Task: among 10 films that contain oxygen, identify one whose minimum direct gap is 3.9 eV to within 0.2 eV. The minimum direct gap is obtained with HSE06 calculations in the unnamed code, one crystal at a time. The candidates and their mean nearest-neighbour distances, as found in earlier calculations, are given in the table.

| candidate | crystal structure | film | mean nearest-neighbour distance (Å) |
|---|---|---|---|
| LaNbO4(110) | C2/c | 14.6 Å | 1.94 |
| Sr3SiO(001) | Pnma | 14.1 Å | 2.64 |
| SiO2(101) | P4_12_12 | 8.2 Å | 1.62 |
| Ca2PtO4(100) | Pbam | 8.6 Å | 2.07 |
| SrTa2O6(11-20) | P-31m | 5.3 Å | 1.94 |
| HfO2(100) | P2_1/c | 10.0 Å | 2.03 |
| BiVO4(101) | I4_1/a | 4.7 Å | 1.76 |
| MgNiO3(0001) | R-3 | 9.0 Å | 1.86 |
| SnPb3O6(11-20) | R-3 | 5.9 Å | 2.07 |
| LaBiTeO2(100) | I4mm | 4.0 Å | 2.33 |

Among films that contain oxygen, a larger mean nearest-neighbour distance has mostly gone with a smaller minimum direct gap in earlier results, and we use this to choose.

Candidate 1 is Sr3SiO(001), with a minimum direct gap of 0.4 eV.

Below target, so the next candidate has a smaller mean nearest-neighbour distance. This is Ca2PtO4(100), at 2.07 Å, giving 1.6 eV.

Too low, so BiVO4(101) is tried next, with its smaller mean nearest-neighbour distance of 1.76 Å. Result: 4.6 eV.

A linear estimate from the last two results gives a mean nearest-neighbour distance of roughly 1.83 Å. The closest remaining candidate is MgNiO3(0001), at 1.86 Å, which gives 3.3 eV.

Hence the search for the target of 3.9 eV ends after four runs with no match. Both the guiding rule and the results obtained call for a mean nearest-neighbour distance between 1.76 Å and 1.86 Å, and none of the candidates still untried meets this. The nearest was MgNiO3(0001)'s value of 3.3 eV.